# A survey of crystals of space group I-42d for a prescribed Debye temperature

Among 12 crystals of space group I-42d, a crystal is sought with a Debye temperature of 183 K, within a tolerance of 8 K. The Debye temperature of each candidate is calculated in turn with PBE, using GPAW 26.7.0. The candidates, together with their mean nearest-neighbour distances from earlier calculations, are listed below.

| candidate | mean nearest-neighbour distance (Å) |
|---|---|
| ZnGeAs2 | 2.48 |
| ZnSiAs2 | 2.42 |
| LiAlS2 | 2.32 |
| LiGaS2 | 2.35 |
| ZnCdTe2 | 2.72 |
| AlCuSe2 | 2.43 |
| ZnCdSe2 | 2.53 |
| ZnSnSb2 | 2.72 |
| BeSiAs2 | 2.30 |
| ZnSnAs2 | 2.54 |
| SiSe2 | 2.31 |
| BeGeAs2 | 2.32 |

In earlier results for crystals of space group I-42d, the mean nearest-neighbour distance and the Debye temperature mostly move in opposite directions, those with a larger mean nearest-neighbour distance having a lower Debye temperature. This serves as a guide to the choice.

The first calculation, for ZnGeAs2, gives a Debye temperature of 311 K. This result is too high, so a crystal with a larger mean nearest-neighbour distance is taken next: ZnCdTe2, with a mean nearest-neighbour distance of 2.72 Å. It gives 187 K. This identifies the crystal sought, and the search concludes after two runs.